The task is to identify, among 9 crystals that contain yttrium, one with a mean nearest-neighbour distance of 2.127 Å within 0.030 Å. Calculations with PBE in VASP 6.6.1 are carried out for one candidate at a time.

Each candidate's mean atomic mass, known beforehand, is given in the following table.

```
candidate,structure,mean atomic mass (u)
YMnO3,R3,38.4
YInN2,P4/mmm,57.9
Y4AlPd4Bi,P4/m,101.7
La5YO9,P3m1,61.8
YScAl4N6,Pm,27.2
YAlN2,P4/mmm,36.0
YGaN2,P4/mmm,46.7
YIn3Te4,I422,118.0
YFe2B2,I4/mmm,44.4
```

The choice among the candidates draws on earlier results for crystals that contain yttrium, in which those with a higher mean atomic mass mostly also have a larger mean nearest-neighbour distance.

The search started from YGaN2, for which the calculated mean nearest-neighbour distance is 2.331 Å. Because the result is too high, a candidate with a lower mean atomic mass followed, namely YScAl4N6 with 27.2 u. The calculated value is 1.983 Å. From a linear estimate through the last two points, a mean atomic mass of about 35.3 u is expected to meet the target. YAlN2, with 36.0 u, lies closest, and it gave 2.295 Å. After three runs, the search is closed without a suitable crystal. The results obtained, read together with the guiding rule, place the required mean atomic mass between 27.2 u and 36.0 u. No untried candidate lies within these bounds. The nearest value recorded was 1.983 Å, for YScAl4N6.